# A target shear modulus among crystals of two elements

Here the task is to find, among 15 crystals of two elements, a crystal whose shear modulus is 88 GPa, with a tolerance of 4 GPa. Each candidate is calculated separately with PET-OMAD-S+D3(BJ), running UPET.

For each candidate the volume per atom is already available from earlier calculations. I list them here.

```
candidate    structure  volume per atom (Å³)
BP         zinc blende                11.279
ZnSe            P6_222                19.416
CdTe          wurtzite                32.965
LiBr          wurtzite                23.176
ZrO2          P4_2/nmc                10.861
MgCl2             R-3m                20.976
Na2O             Pn-3m                20.090
LiBr       zinc blende                23.155
HfSe2             Pa-3                22.483
AlP           wurtzite                19.965
AsP                R3m                17.338
FeAs2             Pnnm                14.282
GaP        zinc blende                19.546
OsAs2             Pnnm                16.385
BeCl2             Ibam                20.732
```

For crystals of two elements, I know from earlier results that the shear modulus mostly falls as the volume per atom rises. Where I need a lower shear modulus, I pick a candidate whose volume per atom is larger.

To begin, I calculate GaP and obtain a shear modulus of 46 GPa.

Too low, then. I move to FeAs2, whose volume per atom is smaller at 14.282 Å³, and get 87 GPa.

That meets the target 88 GPa within the tolerance, so the search ends with this crystal.